At which share of Si replaced by Ga does the lattice parameter a of Si5Ge3 (Cmm2) come to 8.07 Å, within 0.01 Å? To answer this, GFN1-xTB calculations are run in tblite 0.8.0 at several settings. Runs are available only at the following settings: 0, 2.5, 5 and 10 %.

The starting point is 2.5 %, and the result there is 8.03 Å. The value is too low. Since one run alone does not tell which direction raises it, a second run follows at 5 %, giving 8.04 Å. From the last two runs, a linear estimate puts the target at about 12.5 %. The run is made at 10 %, the nearest available setting, and gives 8.07 Å. This value matches 8.07 Å within the tolerance, which ends the search.